Among 11 crystals of space group P4mm, the aim is to find a crystal with a mean nearest-neighbour distance of 1.85 Å, within 0.04 Å. The calculations use PBE+D3(BJ) in VASP 6.6.1 and treat one candidate at a time.

Each candidate's mean atomic mass is known beforehand and is shown in the following table.

| candidate | mean atomic mass (u) |
|---|---|
| InAgO2 | 63.7 |
| PrBiTe2Cl2 | 112.7 |
| MgTiO3 | 24.0 |
| CuSn5O6 | 62.8 |
| MgGeO3 | 29.0 |
| MgZrO3 | 32.7 |
| LiSbO2 | 40.2 |
| Fe2AsI | 78.4 |
| CeBiSe2Cl2 | 96.3 |
| SnPbO2 | 89.5 |
| CaZnSn2O4 | 50.9 |

Since earlier results for crystals of space group P4mm show a higher mean atomic mass mostly going with a larger mean nearest-neighbour distance, the mean atomic mass is used to guide the choice.

The first candidate is CuSn5O6, and its mean nearest-neighbour distance comes out as 2.17 Å.

This is above the target, and MgZrO3 is chosen next for its lower mean atomic mass of 32.7 u. It yields 2.01 Å.

With the value too high, a candidate with a lower mean atomic mass follows. MgTiO3, whose mean atomic mass is 24.0 u, gives 1.88 Å.

This is the crystal sought, since its result meets the target of 1.85 Å.